### A survey of crystals of space group Fm-3m that contain oxygen for a chosen density

We seek, among 12 crystals of space group Fm-3m that contain oxygen, a crystal whose density equals 6.512 g/cm³ to within 0.050 g/cm³, calculating the density of each candidate in turn with UPET using PET-OMat-S. The mean atomic mass of every candidate is already known and is listed in the following table.

| candidate | mean atomic mass (u) |
|---|---|
| Sr2TiBiO6 | 52.81 |
| La2MnFeO6 | 48.46 |
| Ba2CoMoO6 | 52.55 |
| Sr2CdWO6 | 56.75 |
| Ba2YTaO6 | 64.05 |
| TiRePb2O6 | 74.45 |
| Sr2CaMoO6 | 40.73 |
| CaRu2GeO6 | 41.08 |
| Ba2LaTaO6 | 69.05 |
| Sr2TaGaO6 | 52.19 |
| Ba2ScTaO6 | 59.66 |
| Sr2CaWO6 | 49.52 |

For crystals of space group Fm-3m that contain oxygen, earlier results show that the mean atomic mass and the density mostly rise together, with a higher mean atomic mass usually coinciding with a higher density, and the search made use of this.

The first calculation, for Ba2CoMoO6, returns 6.371 g/cm³.

Because the last value is too low, Sr2TiBiO6 is chosen next for its higher mean atomic mass of 52.81 u, yielding 6.089 g/cm³.

Contrary to the guiding rule, the result for Sr2TiBiO6 lies further from the target, so factors other than the mean atomic mass also play a part. Since the target is undershot, the next candidate is Ba2ScTaO6, whose mean atomic mass is higher at 59.66 u, and it returns 6.892 g/cm³.

The linear estimate points to a mean atomic mass of about 56.42 u, and among the crystals still available Sr2CdWO6, at 56.75 u, lies closest. It gives 6.483 g/cm³.

After four runs, Sr2CdWO6 is found to meet the target, with 6.483 g/cm³.